**The Young's modulus of crystals of space group Cmm2: a search for a target value**

The task is to find, among 9 crystals of space group Cmm2, one whose Young's modulus equals 375.23 GPa within 10.00 GPa. Calculations with MACE-MPA-0+D3(BJ) in MACE are done one candidate at a time.

Each candidate's volume per atom is available from earlier calculations. These values appear in the table that follows.

| candidate | volume per atom (Å³) |
|---|---|
| YAlGa2N4 | 12.5 |
| BeCd3Se2S2 | 23.4 |
| SiGeSn2O8 | 10.4 |
| NbCu3Te2S2 | 22.5 |
| ZrHfSn2O8 | 12.6 |
| ZnCd3Te2Se2 | 30.1 |
| MgCd3Se2S2 | 26.3 |
| Si2GeSnO8 | 9.4 |
| Al2Ga2SbAs3 | 24.1 |

For crystals of space group Cmm2, earlier results indicate that the volume per atom and the Young's modulus tend to move in opposite directions. This informs which candidate to try.

The first candidate is NbCu3Te2S2. Its Young's modulus comes out as 65.54 GPa.

This is too low. The next candidate should have a smaller volume per atom. We take Si2GeSnO8, with a volume per atom of 9.4 Å³. It gives 371.68 GPa.

The result matches the target of 375.23 GPa. This crystal is the one sought.